Finding the strain along [001] under uniaxial stress at which TiMo (Cmmm) reaches a target density of states near the Fermi level

This search varies the strain along [001] under uniaxial stress for TiMo (Cmmm) until its density of states near the Fermi level comes within 0.01 states/eV per atom of 1.39 states/eV per atom. Each run uses PBE in Quantum ESPRESSO 7.5. Runs are possible only at 0, +1, +2 and +3 %.

The first run, at 0 %, gives 1.24 states/eV per atom. The first run sits at an end of the available range, and its value is too low. This leaves settings on one side only. The next run uses +1 % and gives 1.29 states/eV per atom.

The last two runs, joined by a straight line, point to about +3.0 %. The next run, at +3 %, the nearest available setting, gives 1.39 states/eV per atom. This lies within the tolerance, so the search ends after three runs.